# Screening crystals of three elements for a chosen density

To find the crystal among 13 crystals of three elements whose density is 12.7 g/cm³, within 0.3 g/cm³, the candidates were calculated one by one with UPET at the PET-OMat-S level.

Since the mean atomic mass is already available for every candidate, it is given in the following table.

| candidate | structure | mean atomic mass (u) |
|---|---|---|
| CeAlSi | I4_1md | 65.1 |
| Ga2Fe3Ag3 | Pmmm | 78.8 |
| NiCu2Pt | P4/mmm | 95.2 |
| MnRu2Si | Heusler | 71.3 |
| MgCo6Sn6 | P6/mmm | 83.9 |
| GaIn2N3 | I4/mmm | 56.9 |
| TaFeSe4 | Cmmm | 92.1 |
| Mn2AsP | P2_1/c | 53.9 |
| Hf2ZnC | P6_3/mmc | 108.6 |
| AlIn3N4 | Pm | 53.4 |
| SiSn3C4 | P-43m | 54.0 |
| AlBN2 | C2 | 16.5 |
| GaInP2 | Pmc2_1 | 61.6 |

The choice of candidates was guided by earlier results for crystals of three elements, which show that those with a higher mean atomic mass mostly have a higher density as well. I started with AlBN2, and its density comes out as 3.0 g/cm³. This is too low, so the next candidate should have a higher mean atomic mass: NiCu2Pt, with a mean atomic mass of 95.2 u, which gives 12.6 g/cm³. This is close enough to the target of 12.7 g/cm³, so this crystal is the one that was sought, found after two runs.